To find the biaxial strain in the (11-20) plane at which Pb2SeS (R-3m) has a band gap of 0.335 eV (within 0.006 eV), I did a series of PBE runs with FLEUR. Bear in mind that the only settings available for runs are 0, +1, +2 and +3 %.

The first run, at 0 %, gave 0.457 eV.
The first run used a setting at one end of the range, and its result was too high. That leaves only the settings on one side, so I tried +1 % next, which gave 0.421 eV.
A straight line through the last two runs reaches the target at about +3.4 %. The nearest available setting is +3 %, which gave 0.336 eV.
This meets the target of 0.335 eV. The answer is therefore +3 %, with 0.336 eV, found in three runs.